Which of 11 crystals of four elements has a mean nearest-neighbour distance of 2.24 Å, within 0.02 Å? Candidates are calculated one after another with PW91, run in SIESTA. For guidance, the already known mean atomic mass of every candidate is tabulated below.

```
candidate	structure	mean atomic mass (u)
YScPt2Bi2	P-4m2	157
CoNi2IrSi4	Pm	60
Ta2NbWO8	P2/m	64
CoNi2PtSi4	Pm	60
Al2Ga2Sb3P	Amm2	74
SrCaTi2O6	P4/mmm	32
HfTa2Nb2C5	Imm2	79
Ni2Pd2SiGe3	Pm	72
TiTa2WO8	Pm	60
Al2In3BN6	P31m	41
SrCaZr2O6	P4/mmm	41
```

Earlier results for crystals of four elements show that those with a higher mean atomic mass mostly have a larger mean nearest-neighbour distance. This was used to guide the choice. For SrCaTi2O6, taken first, the mean nearest-neighbour distance is 2.12 Å. Too low. Next comes Al2In3BN6, whose mean atomic mass is higher (41 u). Result: 1.84 Å. Contrary to the rule of thumb, the value for Al2In3BN6 lies further from the target. Evidently more than the mean atomic mass matters. The search proceeds. Since the last value falls short of the target, a candidate with a higher mean atomic mass is chosen. HfTa2Nb2C5 (79 u) gives 2.25 Å. This crystal matches the target, so the search is stopped. Total: three runs.